The task: find the biaxial strain in the (10-10) plane at which ZrMoN2 (R-3m) has an in-plane stress of 4.8 GPa, to within 0.5 GPa. We compute with PBE in CP2K. Only -1.5, -0.75, +0.75 and +1.5 % are available as settings for the runs.

The first run, at +0.75 %, gives 2.6 GPa. We know that more stretching needs more tensile stress. With the current value too low, this points to +1.5 %, which yields 5.1 GPa. The result meets the target 4.8 GPa within the tolerance, and we stop here after two runs. If we interpolate between the runs, the value reaches exactly 4.8 GPa at about +1.410 %.